Target: a density of 5.263 g/cm³ for In6SbAs2P3 (P3m1), within 0.004 g/cm³. Setting to vary: biaxial strain in the (0001) plane. Each value is calculated with GFN1-xTB in tblite. Only -1.5, -1, -0.5 and 0 % can be used as settings.

We start at -0.5 %. The result is 5.205 g/cm³.

The value so far is too low. Since stretching a crystal usually lowers its density, the next setting is -1 %. It gives 5.235 g/cm³.

The last two runs define a straight line. It meets the target at roughly -1.47 %. At -1.5 %, the nearest setting, we get 5.264 g/cm³.

This is within the tolerance. The search ends after three runs.